The question was at which pressure the mean nearest-neighbour distance of Sc2BeP2S (P-6m2) reaches 2.2568 Å, within 0.0020 Å. It was answered by calculations with PET-MAD-S 1.6+D3(BJ) in UPET. Calculations are restricted to the settings 0, 1.5, 3 and 6 GPa, and no others can be run.

A first run was made at 0 GPa and gave 2.3038 Å. The run so far gave a value that is too high, and pressure usually brings the atoms closer together. This points towards 3 GPa, which was run next and gave 2.2779 Å. From a straight line through the last two runs, the target is expected at about 5.4 GPa. The closest available setting is 6 GPa, and it gave 2.2555 Å. This agrees with the target of 2.2568 Å within the tolerance. In total, three runs were made.

A complete list of the runs is given below, in chronological order.

```
pressure (GPa)  mean nearest-neighbour distance (Å)
0                                            2.3038
3                                            2.2779
6                                            2.2555
```